**Finding the biaxial strain in its plane that gives Bi3SbTe6 (single layer) a chosen band gap**

We look for the biaxial strain in its plane that brings the band gap of Bi3SbTe6 (single layer) to 0.777 eV within 0.009 eV, using PBEsol in VASP. Only 0, +0.5, +1 and +2 % are available as settings for the runs.

The search begins at 0 %, which gives 0.823 eV.

We start at the end of the available settings, and the value comes out too high. The remaining settings all lie on one side, so we take +0.5 % next and find 0.782 eV. The result meets the target 0.777 eV within the tolerance, and we stop here after two runs.